This protocol describes a search through 11 crystals of space group I-42d for an isotopically pure lattice thermal conductivity at 300 K of 13.19 W/(m K), within 2.00 W/(m K). The candidates are calculated one by one with UPET 0.3.1 at the PET-OMat-S level.

The following table gives the known mean atomic mass of the candidates.

```json
[
  {"candidate": "GaAlAs2", "mean atomic mass (u)": 61.64},
  {"candidate": "AlGaBi2", "mean atomic mass (u)": 128.67},
  {"candidate": "CdGeP2", "mean atomic mass (u)": 61.75},
  {"candidate": "GaAlN2", "mean atomic mass (u)": 31.18},
  {"candidate": "InCuSe2", "mean atomic mass (u)": 84.08},
  {"candidate": "MgGeN2", "mean atomic mass (u)": 31.24},
  {"candidate": "GaInN2", "mean atomic mass (u)": 53.14},
  {"candidate": "InCuTe2", "mean atomic mass (u)": 108.39},
  {"candidate": "CuBSe2", "mean atomic mass (u)": 58.07},
  {"candidate": "InBN2", "mean atomic mass (u)": 38.41},
  {"candidate": "MgHgSe2", "mean atomic mass (u)": 95.71}
]
```

Previous results for crystals of space group I-42d suggest a rule we can use here: a higher mean atomic mass mostly comes with a lower isotopically pure lattice thermal conductivity at 300 K. We pick candidates accordingly.

The first calculation, for MgHgSe2, gives 0.98 W/(m K). We are below the target and go to a lower mean atomic mass: the calculation for InCuSe2, with a mean atomic mass of 84.08 u, yields 5.54 W/(m K). The last two results, on a straight line, point to a mean atomic mass of roughly 64.57 u. Among those left, CdGeP2 is closest (61.75 u). Result: 12.77 W/(m K). That meets the target of 13.19 W/(m K), so the search stops with this crystal.